Searching crystals that contain osmium for a target longitudinal speed of sound

We screen 15 crystals that contain osmium for a longitudinal speed of sound of 5.076 km/s, with a tolerance of 0.100 km/s. Each calculation uses PET-OMat-S in UPET 0.3.1 and treats a single candidate. Earlier calculations give the mean nearest-neighbour distance of each candidate, as listed below.

\begin{tabular}{lrr}
\hline
candidate & structure & mean nearest-neighbour distance (Å) \\
\hline
TiOs & CsCl type & 2.68 \\
YOs2ReSi2 & Cmmm & 2.58 \\
LiAgOs2O6 & R32 & 2.00 \\
In6FeOs & Pmn2\_1 & 2.66 \\
RuOs3P8 & C2/m & 2.30 \\
Lu3ScOs8 & P3m1 & 2.75 \\
Ru3OsP8 & C2/m & 2.29 \\
OsO3 & ReO3 type & 1.89 \\
LaOs3Sn2 & P6/mmm & 2.82 \\
Ta2OsW & Heusler & 2.78 \\
RuOsP4 & P2\_1/c & 2.29 \\
Pt2Os & Immm & 2.71 \\
K2OsMoO6 & P4/mmm & 2.12 \\
Co5Os & R32 & 2.49 \\
Al4FeOs & Pmc2\_1 & 2.54 \\
\hline
\end{tabular}

Among crystals that contain osmium, those with a larger mean nearest-neighbour distance mostly have a lower longitudinal speed of sound, according to earlier results. The search uses this trend.

1. Our first candidate, OsO3, yields 7.243 km/s.
2. Since the value is above the target, we try Al4FeOs, with a larger mean nearest-neighbour distance of 2.54 Å. This gives 5.862 km/s.
3. The value lies above the target, so we move to a larger mean nearest-neighbour distance. Lu3ScOs8 has 2.75 Å and gives 4.240 km/s.
4. A linear estimate from the last two results suggests a mean nearest-neighbour distance near 2.64 Å. The closest remaining candidate is In6FeOs, with 2.66 Å. Its result is 3.963 km/s.
5. In6FeOs does not follow the trend. Its result moves away from the target, so the mean nearest-neighbour distance is not the sole guide. The search goes on. Since the value is below the target, we try YOs2ReSi2, with a smaller mean nearest-neighbour distance of 2.58 Å. This gives 5.052 km/s.

The search is complete after five runs, as this crystal meets the target within the tolerance.